Target: a lattice parameter c of 10.4433 Å for HfTaGeO6 (Imm2), within 0.0100 Å. Setting: pressure. Method: PET-OMat-S in UPET. Calculations are available only at 0, 5, 10 and 15 GPa.

The first run, at 0 GPa, gives 10.5917 Å. The value so far is too high. Since pressure usually shortens the lattice parameters, the next run uses 5 GPa. It gives 10.5110 Å.

A straight line through the last two runs reaches the target at about 9.2 GPa. The nearest available setting is 10 GPa. It gives 10.4432 Å. The tolerance is met, and the search ends here.